This search looked for the biaxial strain in the (010) plane that gave Si4Ge7Sn (Cm) a mean nearest-neighbour distance of 2.431 Å, within 0.002 Å. The mean nearest-neighbour distance was calculated with PET-OMat-S, using UPET. For this question, the available settings were -2.25, -1.5, -0.75 and 0 %, and each run used one of these values.

I started at 0 %, which gave 2.437 Å.

At this point the value was too high. From physics, stretching a crystal usually moves its atoms apart. Following this, -0.75 % was run next and gave 2.427 Å. The search stopped with no setting inside the tolerance. Between the neighbouring settings -0.75 % and 0 % the result passed 2.431 Å, but neither point was near enough. The closest was -0.75 %, which gave 2.427 Å. Drawing a straight line between the two results gave roughly -0.45 % for the target.